In this part we want to find which of 11 magnesium-doped crystals that contain germanium has a change in volume per atom of 1.95 %, within 0.10 %. The change in volume per atom is calculated for one candidate at a time with PBEsol in GPAW.

We start from the distances to the site's neighbours of the candidates, which were calculated before:

```
candidate  crystal structure                      defect  mean distance to neighbours (Å)
Si10GeSn5                 P2  Mg-doped, cell of 32 atoms                            2.590
Si15Ge                  P3m1  Mg-doped, cell of 48 atoms                            2.566
Si2Ge                   P3m1  Mg-doped, cell of 24 atoms                            2.582
Si2Ge3C                 P3m1  Mg-doped, cell of 24 atoms                            2.526
Si4GeSn                 P3m1  Mg-doped, cell of 36 atoms                            2.530
SiGe2C                  P3m1  Mg-doped, cell of 36 atoms                            2.024
Si5Ge                  I-4m2  Mg-doped, cell of 30 atoms                            2.570
Si3Ge2                  Imm2  Mg-doped, cell of 30 atoms                            2.559
Si4Ge                   R-3m  Mg-doped, cell of 30 atoms                            2.555
Si3Ge4Sn               P-43m  Mg-doped, cell of 32 atoms                            2.555
Si11Ge                  Pmm2  Mg-doped, cell of 24 atoms                            2.756
```

Earlier results for magnesium-doped crystals that contain germanium show that those with a larger distance to the site's neighbours mostly have a larger change in volume per atom. We used this to guide which candidate to try.

The first candidate is Mg-doped SiGe2C, and its change in volume per atom comes out as −0.65 %.

This is too low, so next we tried a crystal with a larger distance to the site's neighbours: Mg-doped Si2Ge3C, whose distance to the site's neighbours is 2.526 Å. It gives −3.73 %.

This goes against the rule of thumb: Mg-doped Si2Ge3C takes us further from the target. Clearly the distance to the site's neighbours does not decide everything, so we continued. Since the value is too low, I pick Mg-doped Si11Ge, whose distance to the site's neighbours is larger at 2.756 Å. Result: 1.89 %.

This crystal fits the target of 1.95 %, and the search ends after three runs.